Here 9 crystals of three elements are screened for a transverse speed of sound of 1.44 km/s, with a tolerance of 0.05 km/s, by calculating one candidate after the other with PET-OMAD-S in UPET.

The candidates and their mean nearest-neighbour distances, as obtained in earlier calculations, are as follows:

| candidate | mean nearest-neighbour distance (Å) |
|---|---|
| Zn3Cu5Au4 (P321) | 2.64 |
| YInN2 (R-3m) | 2.37 |
| AlPtW6 (Pm-3) | 2.53 |
| YTlSe2 (R-3m) | 2.95 |
| Ga2SbP (P-4m2) | 2.46 |
| Cs2HF (P4/mmm) | 3.01 |
| YTlS2 (R-3m) | 2.84 |
| ZnHg3Te4 (P-4m2) | 2.76 |
| TaInNi2 (Heusler) | 2.64 |

Earlier results for crystals of three elements show that those with a larger mean nearest-neighbour distance mostly have a lower transverse speed of sound, which helps guide the choice of the next candidate.

1. The search begins with YInN2, for which the transverse speed of sound is 3.41 km/s.
2. The result is too high, so a crystal whose mean nearest-neighbour distance is larger comes next. That is Cs2HF (3.01 Å), which gives 1.46 km/s.

That does it: Cs2HF gives 1.46 km/s, found in two runs.